Which of 8 films that contain silver has an ionisation energy of 6.20 eV, within 0.03 eV? We calculate the ionisation energy with LDA in CP2K, one candidate at a time.

The table below lists the mean nearest-neighbour distance for each candidate, taken from earlier calculations.

| candidate | crystal structure | film | mean nearest-neighbour distance (Å) |
|---|---|---|---|
| AgBr(11-20) | wurtzite | 8.7 Å | 2.58 |
| Cu6Ag2SeO3(0001) | – | 12 Å, Se at the surface | 1.92 |
| Ag2O(111) | Pn-3m | 10.9 Å | 2.03 |
| InAgSe2(11-20) | P3m1 | 6.4 Å | 2.54 |
| GaAgSe2(110) | I-42d | 6.3 Å | 2.40 |
| Cu6Ag2SO3(0001) | – | 12 Å, S at the surface | 1.91 |
| AlAgSe2(110) | I-42d | 4.2 Å | 2.38 |
| Cu3AgO2(0001) | – | 12 Å, O at the surface | 1.87 |

For films that contain silver, a larger mean nearest-neighbour distance mostly goes with a higher ionisation energy, according to earlier results. This helps us decide which candidate to try.

We start with AgBr(11-20). Its ionisation energy is 6.55 eV.

Since we are above the target, we move to a smaller mean nearest-neighbour distance and try AlAgSe2(110), with a mean nearest-neighbour distance of 2.38 Å. This gives 6.20 eV.

The result is within the tolerance, and this crystal is the one the search was after.